Adjusting the band gap of ScNbPb2O6 (Pmm2) by varying the biaxial strain in the (010) plane

The aim of this experiment is to find the biaxial strain in the (010) plane at which ScNbPb2O6 (Pmm2) has a band gap of 2.16 eV, with a tolerance of 0.01 eV. The runs use PBE in CP2K 2026.2. Structural relaxation was not part of these runs. It had been done before, with PBEsol. Within this protocol, a run can be made at each of -3, -2, -1 and 0 %, and at no setting outside this list.

At −1 %, the starting point, the calculation gives 2.25 eV. The value is too high so far. To learn how it responds, the next run is at 0 %, giving 2.26 eV. The last step went the wrong way, so the next run is at −2 %, on the other side. It gives 2.21 eV. Since the last step fell short, the search continues in the same direction to −3 %, which gives 2.16 eV. The deviation from the target is now within the tolerance. The search therefore ends after four runs.